Finding the biaxial strain in the (100) plane at which NiAg2Hg (C2/m) reaches a set Fermi velocity

This search finds the biaxial strain in the (100) plane that gives NiAg2Hg (C2/m) a Fermi velocity of 6.70 ×10⁵ m/s, within 0.02 ×10⁵ m/s. Each run is a PBE calculation in CP2K 2026.2. No setting other than -1.6, -0.8, 0, +0.8 and +1.6 % can be run.

The first run, at +1.6 %, gives 6.20 ×10⁵ m/s. An extreme setting was tried first and returned a value below the target. The search continues on the one side left, with +0.8 %, which gives 6.31 ×10⁵ m/s. Drawing a straight line through the last two points puts the target near -2.04 %. At -1.6 %, the nearest available setting, the value is 6.69 ×10⁵ m/s. This matches the target within the tolerance. The search ends here, after three runs.

Each run mentioned above appears in the table below, earliest first.

| strain (%) | mean Fermi velocity (×10⁵ m/s) |
|---|---|
| 1.6 | 6.20 |
| 0.8 | 6.31 |
| -1.6 | 6.69 |